Among 11 crystals of space group Imm2, we want one whose maximum zone-centre phonon frequency without LO shift comes to 648 cm⁻¹, within 20 cm⁻¹. Calculations run one candidate at a time with PBEsol in the unnamed plane-wave code.

We already have the volume per atom for all candidates from earlier calculations. Here they are:

| candidate | volume per atom (Å³) |
|---|---|
| CaHf2PbO6 | 13.2 |
| AlGa4Bi5 | 31.8 |
| Mg2Zn2CdTe5 | 31.3 |
| ZrNb2CN2 | 11.2 |
| Mg2Zn2CdS5 | 21.6 |
| CdWPb2O6 | 14.7 |
| AlGaInSb3 | 30.7 |
| Ga2Se3 | 24.4 |
| W4Si3Ge5 | 14.3 |
| MgCd2Te3 | 33.9 |
| GaIn4As2P3 | 25.3 |

For crystals of space group Imm2, earlier calculations suggest that the volume per atom and the maximum zone-centre phonon frequency without LO shift tend to move in opposite directions: a larger volume per atom mostly means a lower maximum zone-centre phonon frequency without LO shift. That guides which candidate to try. To start, we calculate Ga2Se3 and get 275 cm⁻¹. That is too low, so a crystal with a smaller volume per atom is next: ZrNb2CN2, whose volume per atom is 11.2 Å³. It gives 651 cm⁻¹. This is the crystal we were looking for, so the search stops here.